This section searches 12 crystals that contain gallium for one with an elastic constant C33 of 340 GPa, within 10 GPa, calculating one candidate at a time with LDA in VASP. Earlier calculations give the following values of formation energy for the candidates.

| candidate | structure | formation energy (eV/atom) |
|---|---|---|
| GaInSbAs | P3m1 | -0.158 |
| GaAlN2 | P3m1 | -1.270 |
| ScGaN2 | P3m1 | -1.311 |
| GaBSb2 | P3m1 | 0.308 |
| Sc2AlGaO6 | P-6m2 | -3.397 |
| YGaN2 | P3m1 | -1.116 |
| Ga2CS | P3m1 | -0.093 |
| ScGaN2 | P4/mmm | -1.243 |
| ScAlGaN3 | P3m1 | -1.380 |
| LuGaO3 | R3c | -3.051 |
| Ga2NiRu | P4/mmm | -0.402 |
| AlGaSbAs | P3m1 | -0.238 |

In earlier results for crystals that contain gallium, those with a higher formation energy were mostly the ones with a lower elastic constant C33. This is used to pick the next candidate. The search begins with ScAlGaN3, which gives 530 GPa. This is too high, so a crystal with a higher formation energy comes next: GaBSb2, whose formation energy is 0.308 eV/atom. It gives 182 GPa. From a linear estimate through the last two results, the target lies near a formation energy of -0.458 eV/atom. The closest remaining candidate is Ga2NiRu, at -0.402 eV/atom, which gives 334 GPa. With this crystal found, the search is complete after three runs.